**A search of crystals that contain titanium for a given Debye temperature**

Target: a Debye temperature of 458.9 K, within 10.0 K, among 11 crystals that contain titanium. Method: SevenNet-0 in SevenNet 0.13.0, one candidate per run.

Before the search starts, the mean nearest-neighbour distance of the candidates is already available from earlier calculations. The values are collected here.

| candidate | structure | mean nearest-neighbour distance (Å) |
|---|---|---|
| ZrHf3Ti2N6 | C2/m | 2.185 |
| TiMnO3 | R-3 | 1.941 |
| Mg4HfTiO8 | P222_1 | 1.993 |
| HfTiN2 | Cm | 2.171 |
| BaSrHfTiO6 | Cm | 2.118 |
| Mg2TiSiO6 | R-3 | 1.876 |
| TiReGe | P-62m | 2.576 |
| TiTaMo2 | Imm2 | 2.746 |
| Ti2MoN3 | P-3m1 | 2.128 |
| Ti2V | P-6m2 | 2.637 |
| TiTaW2 | F-43m | 2.784 |

For crystals that contain titanium, earlier results suggest that the mean nearest-neighbour distance and the Debye temperature mostly move in opposite directions. Candidates with a larger mean nearest-neighbour distance are therefore expected to have a lower Debye temperature. Starting with TiReGe, the calculated Debye temperature is 246.9 K. The result lies below the target, which points to a smaller mean nearest-neighbour distance. The next candidate is Ti2MoN3, with 2.128 Å, and it gives 581.2 K. A linear estimate from the last two results places the target near a mean nearest-neighbour distance of 2.292 Å. The closest remaining candidate is ZrHf3Ti2N6, with 2.185 Å, which yields 492.4 K. The search is concluded at this step. Given the rule that guided it and the values obtained, the mean nearest-neighbour distance sought lies between 2.185 Å and 2.576 Å. Among the candidates that have not been tried, there is none in this range. For comparison, the closest result was that of ZrHf3Ti2N6, at 492.4 K, after three runs in total.